This example shows how to search for the strain along [110] under uniaxial stress that brings the transverse strain of PbCl2 (fluorite) to -1.1 %, within 0.1 %. Each run is an r2SCAN calculation in VASP 6.6.1. Runs are possible at -3, -1.5, +1.5 and +3 %, and at no other settings in between or beyond these.

We begin at -3 %, which gives 1.2 %. With the value currently too high, we can use the fact that a crystal that is stretched in one direction usually shrinks across it. This points us to -1.5 %, which gives 0.6 %.

If we draw a straight line through the last two results, it meets the target at roughly +2.8 %. We therefore run at +3 %, the closest available setting, and get -1.1 %. The result is close enough to the target value of -1.1 %, so no further runs are needed.